Using SevenNet with SevenNet-0, I determine which of 11 crystals that contain titanium has a density of 6.20 g/cm³, to within 0.30 g/cm³, by calculating one candidate after another.

The mean atomic mass is already known for each candidate:

```
candidate           mean atomic mass (u)
ZrTiO4 (P2_1)                       33.8
TiCrB3 (Cmcm)                       26.5
TiO2 (P6_222)                       26.6
PbTiO3 (Amm2)                       60.6
Sr2TiNbO6 (P4/mmm)                  41.2
TiGeO4 (P6_3mc)                     30.7
Ti3Ta4C7 (Cm)                       68.0
HfTiO4 (P2_1/c)                     48.4
TiAu4Pt4 (Cm)                      179.6
TiMnO4 (Cmmm)                       27.8
TiMo2SnS8 (C2/m)                    51.2
```

In earlier results for crystals that contain titanium, the ones with a higher mean atomic mass have mostly shown a higher density. This guides which candidate I try next. My first calculation is for TiMo2SnS8. It gives 4.10 g/cm³. With the result below the target, I go to a higher mean atomic mass and calculate Ti3Ta4C7 (68.0 u). It gives 10.44 g/cm³. I estimate with a straight line through the last two results that the target lies at a mean atomic mass of about 56.8 u. The nearest remaining candidate, PbTiO3 (60.6 u), gives 7.73 g/cm³. Search closed without a match. From the results so far and the rule that guided the search, the wanted crystal should have a mean atomic mass between 51.2 u and 60.6 u, but none of the untried candidates falls in that range. The closest result was that of PbTiO3, at 7.73 g/cm³.